## Biaxial strain in the plane normal to [001] required for a given volume per atom of GeO2 (rutile)

Calculations with r2SCAN in the unnamed plane-wave code are used to find the biaxial strain in the plane normal to [001] that gives GeO2 (rutile) a volume per atom of 9.21 Å³, with a tolerance of 0.02 Å³. Runs are available at -0.81, -0.37, 0, +0.3 and +4.66 % and at no intermediate or further settings.

The run at 0 % is the first and gives 9.31 Å³.
So far the result is too high. From physics, stretching a crystal usually gives it more volume. Accordingly, -0.37 % was run next, and it gave 9.26 Å³.
From the last two runs, a linear estimate gives roughly -0.74 %. The next run is therefore at -0.81 %, the nearest possible setting, and gives 9.20 Å³.
The result is within the tolerance, which ends the search. In total, three runs were needed.